For TiB2 (P6/mmm), the aim is a shear modulus of 195 GPa within 6 GPa. The share of Ti replaced by Ta is varied, and each setting is calculated with PET-OMAD-S in UPET. We were able to run the calculations at 0, 33.3, 66.7 and 100 %, and at no other settings.

The initial setting is 100 %, and it gives 182 GPa.
With the first run at the extreme setting and its value too low, there is no room to move outward. The search proceeds with 33.3 % and obtains 236 GPa.
The target is enclosed by the runs at 33.3 % and 100 %. A run at 66.7 %, between these two, yields 214 GPa.
The target of 195 GPa lies between the results for 66.7 % and 100 %. These are neighbouring settings, and neither is within the tolerance, so the search stops without a match. Of the two, 100 % is closer, at 182 GPa. Drawing a straight line between the results, the target would be reached at about 86 %.